# Matching a set band gap across crystals that contain scandium

The target is a band gap of 2.00 eV, within 0.03 eV. The candidates are 11 crystals that contain scandium. One candidate at a time is calculated with PBE0 in VASP 6.6.1. The structures used here come from an earlier relaxation with rev-vdW-DF2.

The following table lists each candidate with its mean atomic mass.

| candidate | structure | mean atomic mass (u) |
|---|---|---|
| Sc4GeTe7 | P-3m1 | 95.47 |
| Sc2Ge2Se5 | P-3m1 | 70.00 |
| ScGaGe2S5 | P3m1 | 46.69 |
| Sc4CdTe7 | P-3m1 | 98.79 |
| ScGe2SbTe5 | P3m1 | 105.55 |
| Sc2Ge2Se3S2 | P-3m1 | 59.58 |
| Sc4PbTe7 | P-3m1 | 106.69 |
| Sc2Ge2O5 | P-3m1 | 35.02 |
| Sc2Ge2S5 | P-3m1 | 43.94 |
| Sc2Ge2Se2S3 | P3m1 | 54.37 |
| Sc2Ge2SeS4 | P3m1 | 49.15 |

Earlier results for crystals that contain scandium show a trend. Those with a higher mean atomic mass mostly have a smaller band gap. This guides the choice of candidate.

The calculation for Sc4GeTe7 comes first. Its band gap is 1.82 eV. The value is too low. The search moves to a lower mean atomic mass. For Sc2Ge2Se5, with 70.00 u, the result is 1.86 eV. This is below the target. The next candidate should have a lower mean atomic mass. The choice is Sc2Ge2Se3S2 (59.58 u), which gives 1.89 eV. A result that is too low calls for a lower mean atomic mass. The candidate Sc2Ge2SeS4 has 49.15 u. It yields 1.99 eV. With this result the search is complete after four runs. This crystal is the answer.